**The entropy at 298 K of CsBr (CsCl type) as a function of pressure**

At which pressure does the entropy at 298 K of CsBr (CsCl type) come to 46 J/(K·mol of atoms), within 1 J/(K·mol of atoms)? We answer this with PBEsol calculations in Quantum ESPRESSO 7.5. Calculations are available only at 0, 2, 4 and 8 GPa.

A first run at 0 GPa returns 57 J/(K·mol of atoms). The first run sat at the edge of the available settings and exceeded the target. The search therefore moved inward to 2 GPa, where the result was 52 J/(K·mol of atoms).

A straight line through the last two runs reaches the target at about 4.4 GPa. The nearest available setting, 4 GPa, gives 49 J/(K·mol of atoms). The last step went the right way, yet not far enough. A further run at 8 GPa gives 46 J/(K·mol of atoms). With this, the search for 46 J/(K·mol of atoms) is complete after four runs.